Adjusting the volume per atom of Hf2Ti3CN4 (C2/m) by biaxial strain in the (100) plane

The question addressed here is which biaxial strain in the (100) plane gives Hf2Ti3CN4 (C2/m) a volume per atom of 11.023 Å³, with a tolerance of 0.020 Å³. The answer is obtained from PET-OMat-S calculations in UPET. The set of admissible settings is restricted to 0, +1, +2 and +3 %.

The first run, at +3 %, gives 11.170 Å³. With the value too high, the relation that stretching a crystal usually gives it more volume determines the side on which to continue. The run at +2 % returns 11.010 Å³. This is sufficiently close to 11.023 Å³, and the search concludes at this point. From the runs on either side, the setting that gives exactly 11.023 Å³ is estimated by interpolation to be about +2.08 %.